Here we have 13 crystals of space group P6/mmm, and we want the one whose longitudinal speed of sound is 3.86 km/s, give or take 0.30 km/s. The longitudinal speed of sound of each candidate gets calculated with PBEsol in VASP 6.6.1, one after the other.

So we start from what earlier calculations give for the mean nearest-neighbour distance of each candidate:

```
candidate  mean nearest-neighbour distance (Å)
MoB2                                      1.96
YAg2                                      2.86
Hf3TaB8                                   2.02
MgTi3B8                                   1.95
ZrB2                                      2.06
YGa2                                      2.65
SrGa2Pt3                                  2.68
Li2Zn                                     2.57
LaCu2                                     2.68
CaCu5                                     2.54
HfB2                                      2.04
SrZn5                                     2.70
TiB2                                      1.95
```

Because earlier results for crystals of space group P6/mmm show a larger mean nearest-neighbour distance mostly paired with a lower longitudinal speed of sound, the mean nearest-neighbour distance guides which candidate to try. Our first calculation is for CaCu5, which comes to 4.95 km/s. The value is too high. A crystal with a larger mean nearest-neighbour distance is taken next, SrGa2Pt3 (2.68 Å), and gives 4.36 km/s. Taking a straight line through the last two results, the target lands at a mean nearest-neighbour distance near 2.80 Å, so we try YAg2, at 2.86 Å, and get 3.67 km/s. This is the crystal that meets 3.86 km/s, and we stop.